To find the strain along [001] under uniaxial stress that brings the density of Ba2HfTiO6 (Amm2) to 7.08 g/cm³, within a tolerance of 0.01 g/cm³, a sequence of PW91 calculations was run with SIESTA 5.4.2. In practice this question can only be addressed at -2.4, -1.2, 0, +1.2 and +2.4 %, since these are the only settings at which runs are possible.

The opening run is made at -1.2 % and returns 7.05 g/cm³. The result so far was too low, and since stretching a crystal usually lowers its density, the next run used -2.4 %, which gave 7.10 g/cm³. The search thus closed without success. Between the adjacent settings -2.4 % and -1.2 % the result passes through the target of 7.08 g/cm³, yet neither of them lies within the tolerance. The nearer is -2.4 %, which gives 7.10 g/cm³, and linear interpolation between the two results points to a setting of about -1.9 %.